Finding the strain along the line at right angles to a shortest lattice vector under uniaxial stress that gives GeS2 (single layer) a set ionisation energy

The task: find the strain along the line at right angles to a shortest lattice vector under uniaxial stress that gives GeS2 (single layer) an ionisation energy of 5.80 eV, within 0.01 eV. We calculate with r2SCAN in VASP 6.6.1. The runs exist for -1.5, 0, +1.5 and +3 %, and for no other settings.

The first run, at 0 %, gives 5.94 eV. The result lies too high. A single run cannot show the trend. We test −1.5 % and get 5.80 eV. This meets the target. At −1.5 % the value is 5.80 eV, close enough to 5.80 eV. The search takes two runs.